# Which pressure brings the density of Mg2Sn (antifluorite) to a set value

For Mg2Sn (antifluorite), the density is to be brought to 4.03 g/cm³, within 0.02 g/cm³, by choosing the pressure. Calculations with LDA in CP2K at different settings settle the question. Here the available settings are 0, 1.5, 3, 4.5 and 6 GPa, and results exist for no others.

The first run, at 0 GPa, gives 3.69 g/cm³. As the value we have is too low, we use the fact that pressure raises the density to decide where to go next. This points to 3 GPa, for which the calculation gives 3.92 g/cm³. On a straight line through the last two points, the target lies at about 4.4 GPa. The closest setting we can use is 4.5 GPa, and there the result is 4.02 g/cm³. With this result inside the tolerance, the search is finished.